Choosing among crystals of space group R-3m by their mean nearest-neighbour distances

The task is to find, among 10 crystals of space group R-3m, one whose mean nearest-neighbour distance is 1.837 Å to within 0.040 Å. Each candidate is calculated separately with r2SCAN in the unnamed plane-wave code. For all candidates, the mean atomic mass is known in advance:

```
candidate   mean atomic mass (u)
GeB4                        23.2
TiAl4                       31.2
Pb2Se3S                    113.9
Mg4Cu3O7                    28.6
Lu4Zn2CuIr                 135.8
MgO                         20.2
GeSnS2                      63.9
MgHgO2                      64.2
SiB4                        14.3
AlAuTe2                    119.8
```

The choice is guided by earlier results for crystals of space group R-3m, in which a higher mean atomic mass mostly comes with a larger mean nearest-neighbour distance.

Our first choice is Mg4Cu3O7, and its mean nearest-neighbour distance is 2.091 Å.

The value exceeds the target, which points to a crystal with a lower mean atomic mass. SiB4 has 14.3 u, and its calculation gives 1.840 Å.

This crystal meets the target of 1.837 Å within the tolerance, so it is the one we wanted.